# The pressure at which Mg3Sb2 (P-3m1) reaches a given change in volume per atom

For Mg3Sb2 (P-3m1), the question is which pressure brings the change in volume per atom to -7.49 %, within 0.30 %. Runs with PET-MAD-S 1.6 in UPET 0.3.1 settle it. For this question the available settings are 1, 2, 3 and 4 GPa, and the answer must be drawn from among them.

We begin at 3 GPa and obtain -5.85 %. This is too high, and a single run does not tell us in which direction to move, so a second run is made at 4 GPa. It gives -7.46 %. That is within the tolerance. The answer is 4 GPa, with a value of -7.46 %, found after two runs.